Calculations with PBE in Quantum ESPRESSO locate the share of Te replaced by Se that brings the volume per atom of GeTe (R3m) to 26.228 Å³, within 0.200 Å³. The computed data cover only the settings 0, 25, 50, 75 and 100 %.

Initially, at 25 %, the value is 27.192 Å³.

The result exceeds the target, and a single run fixes no direction, so a trial at 75 % is made, giving 25.046 Å³.

By a straight line through the two latest runs, the target lies at about 47 %, so 50 % is next, giving 26.213 Å³.

This meets the target within the tolerance and concludes the search.